Finding the thickness of a film with (110) faces that gives GaP (zinc blende) a target mean nearest-neighbour distance

Question: at which thickness of a film with (110) faces does the mean nearest-neighbour distance of GaP (zinc blende) reach 2.366 Å, within 0.002 Å? Calculations with PBE in VASP 6.6.1 answer it. Runs are available only at 3.9, 7.8, 11.7 and 15.6 Å.

The search starts at 11.7 Å. The result is 2.362 Å.

That is too low. One run does not show which way to go. A second run is made at 15.6 Å. It gives 2.367 Å.

This meets the target of 2.366 Å. No further runs.